**Pressure required for a given volume per atom of Zn4TeSe2S (Pmm2)**

The aim is to find the pressure at which Zn4TeSe2S (Pmm2) has a volume per atom of 21.260 Å³, within 0.050 Å³. The volume per atom is calculated with LDA in GPAW. The available settings are restricted to 0, 1, 2 and 4 GPa.

Run 1 is made at 0 GPa. Result: 21.835 Å³.

The current value is too high. Since pressure lowers the volume per atom, the next run moves to 2 GPa, which gives 21.266 Å³. With this result inside the tolerance of the target, the search is complete.